The question here is at which biaxial strain in its plane the mean nearest-neighbour distance of WS2 (single layer) reaches 2.4252 Å, within 0.0008 Å, and we answer it with PET-OMat-S calculations in UPET. Because runs can only be done at -0.8, 0, +0.8 and +1.6 %, the question has to be settled at one of these settings.

Starting from -0.8 %, the result is 2.4150 Å.

Our current value is too low. Physics points the way here: stretching a crystal usually moves its atoms apart. Following that, we moved to 0 % and obtained 2.4200 Å.

A straight line through the last two runs reaches the target at about +0.83 %. The nearest available setting is +0.8 %, and it gives 2.4254 Å.

The result is within the tolerance, which completes the search after three runs.

For reference, all of these runs are collected here in the order in which they were made.

| strain (%) | mean nearest-neighbour distance (Å) |
|---|---|
| -0.8 | 2.4150 |
| 0 | 2.4200 |
| 0.8 | 2.4254 |